# Crystals that contain nitrogen: selection by density of states near the Fermi level

Calculations with optB88-vdW in Quantum ESPRESSO are made for one candidate at a time to find which of 9 crystals that contain nitrogen has a density of states near the Fermi level of 0.38 states/eV per atom to within 0.01 states/eV per atom. Table of mean nearest-neighbour distances for all candidates, taken from earlier calculations:

```
candidate  structure  mean nearest-neighbour distance (Å)
ZrTaCN        P4/mmm                                2.261
TaN        rock salt                                2.209
HfN        rock salt                                2.265
ZrN        rock salt                                2.298
WN         NiAs type                                2.197
WN          wurtzite                                2.002
WN         rock salt                                2.181
MoN        NiAs type                                2.183
WN           WC type                                2.205
```

In earlier results for crystals that contain nitrogen, mean nearest-neighbour distances and densities of states near the Fermi level mostly moved in opposite directions: a larger mean nearest-neighbour distance, a lower density of states near the Fermi level. This trend guides the selection here.

1. WN (WC type) is calculated first and gives 0.53 states/eV per atom.
2. The result is too high. HfN, with a larger mean nearest-neighbour distance (2.265 Å), follows and gives 0.31 states/eV per atom.
3. Fitting a straight line to the last two results gives a mean nearest-neighbour distance near 2.246 Å. ZrTaCN, with 2.261 Å, is closest among those left and returns 0.34 states/eV per atom.
4. Since the result is below target, TaN is chosen for its smaller mean nearest-neighbour distance of 2.209 Å. It gives 0.43 states/eV per atom.

Search stopped. Judging by the results and the rule that guided the search, the mean nearest-neighbour distance of the wanted crystal should lie between 2.209 Å and 2.261 Å. None of the candidates left untried has a mean nearest-neighbour distance in that range. The closest result came from ZrTaCN, at 0.34 states/eV per atom. In total, four runs were made.